## Search among crystals of space group P3m1 for a given transverse speed of sound

I am looking for a crystal among 10 crystals of space group P3m1 whose transverse speed of sound is 1.6 km/s, give or take 0.1 km/s. Each candidate is calculated separately with PET-OMAD-S in UPET. From earlier calculations I already have the mean nearest-neighbour distance of every candidate. They are listed here.

\begin{tabular}{lr}
\hline
candidate & mean nearest-neighbour distance (Å) \\
\hline
Si3Ge3SnC & 2.237 \\
Cd3Te2Se & 2.721 \\
InCuAu2Bi & 2.738 \\
HfVWC3 & 2.150 \\
TiNbAl2W2C2 & 2.277 \\
HfNbWC3 & 2.214 \\
Zn2CdHgSe2S2 & 2.403 \\
Zr2HfTaN4 & 2.222 \\
HfTaWC3 & 2.211 \\
ZrHf3Al2C2 & 2.436 \\
\hline
\end{tabular}

Earlier results for crystals of space group P3m1 show that those with a larger mean nearest-neighbour distance mostly have a lower transverse speed of sound. This relation guides the choice among the candidates.

Starting with ZrHf3Al2C2, I obtain a transverse speed of sound of 3.2 km/s. That is too high, so the next candidate should have a larger mean nearest-neighbour distance. I chose InCuAu2Bi, whose mean nearest-neighbour distance is 2.738 Å. It gives 0.9 km/s. Since the result is below the target, I picked a crystal with a smaller mean nearest-neighbour distance: Cd3Te2Se, at 2.721 Å. It gives 1.6 km/s. The result meets the target value 1.6 km/s, so this is the crystal I was looking for.